Among 11 crystals that contain oxygen, the one with a band gap of 1.62 eV, within 0.20 eV, is sought. The band gap is calculated with PW91 in SIESTA 5.4.2 for one candidate at a time. The following table lists the formation energy of every candidate, as known from earlier calculations.

| candidate | formation energy (eV/atom) |
|---|---|
| LaScO3 (R-3c) | −3.625 |
| AlCuO2 (P6_3/mmc) | −2.113 |
| KTiO3 (P4mm) | −2.472 |
| HfSnO4 (P-4m2) | −2.480 |
| BC2O (P222_1) | −0.031 |
| Nb3WO8 (Pmmm) | −2.553 |
| ScAlSb2O6 (C2/m) | −2.056 |
| KTaO3 (Cmcm) | −2.596 |
| BaTi2PbO6 (P4/mmm) | −2.865 |
| NaNbO2 (P6_3/mmc) | −2.357 |
| TiCd2SiO6 (Fm-3m) | −2.096 |

Candidates are selected using a trend found in earlier results for crystals that contain oxygen: those with a higher formation energy mostly have a smaller band gap.

As the first candidate, TiCd2SiO6 is calculated, and its band gap comes out as 0.40 eV. A lower formation energy is sought in the next candidate because the last result lies below the target. This leads to BaTi2PbO6, with −2.865 eV/atom, which gives 1.58 eV. This crystal is therefore accepted as the one looked for, and the search is concluded.